At which share of O replaced by F does the maximum gap near the Fermi level of Ta3VO10 (Pm) reach 0.403 eV, within 0.060 eV? Calculations with PBEsol+U in SIESTA 5.4.2 answer this. Geometries come from a prior relaxation with PBEsol. The choice of setting is restricted to 0, 2.5, 5 and 10 %.

A first run at 2.5 % yields 0.750 eV.

The value is too high. With only one run, the direction is unknown, so 0 % is tried next and gives 1.626 eV.

Since the last step led away from the target, the search turns to 10 %, giving 0.394 eV.

The result is within the tolerance, so the search stops here, after three runs.